We look for a crystal among 12 crystals of four elements with a minimum direct gap of 1.8 eV, to within 0.1 eV. Each run covers one candidate, with r2SCAN+rVV10 in VASP. Structures come from an earlier relaxation with PBE+D3(BJ). The mean atomic mass is available for all candidates:

| candidate | mean atomic mass (u) |
|---|---|
| MoSnTeO8 (P3m1) | 42.8 |
| NbReMo2S8 (Imm2) | 60.6 |
| Zr3HfSe6S2 (Pm) | 82.5 |
| Hg3Bi2S2Cl8 (C2/m) | 91.2 |
| Mo4Te2Se5S (Pm) | 88.8 |
| Ga2Tl2Se3S (P3m1) | 102.1 |
| Ta2PdBr3N3 (Cm) | 83.3 |
| AlAuSeS (Pmm2) | 83.7 |
| ZrSnSe2S2 (P3m1) | 72.0 |
| In2Sb2Te3Se3 (Cm) | 109.3 |
| MgZnSn2O4 (I4mm) | 48.9 |
| CuBiI2Br2 (P2/m) | 114.4 |

Earlier results show that for crystals of four elements the mean atomic mass and the minimum direct gap mostly move in opposite directions: a higher mean atomic mass, a smaller minimum direct gap. The choice follows this rule.

Starting with Mo4Te2Se5S, we obtain a minimum direct gap of 1.1 eV. This is too low, so next is a crystal with a lower mean atomic mass: ZrSnSe2S2, with 72.0 u. It gives 1.6 eV. The last two results, joined by a straight line, point to a mean atomic mass near 65.3 u. Among those left, NbReMo2S8 at 60.6 u is closest, and it gives 1.6 eV. The result is below the target, so the next candidate has a lower mean atomic mass. MgZnSn2O4, at 48.9 u, gives 1.7 eV. This crystal is therefore the one looked for. Search complete after four runs.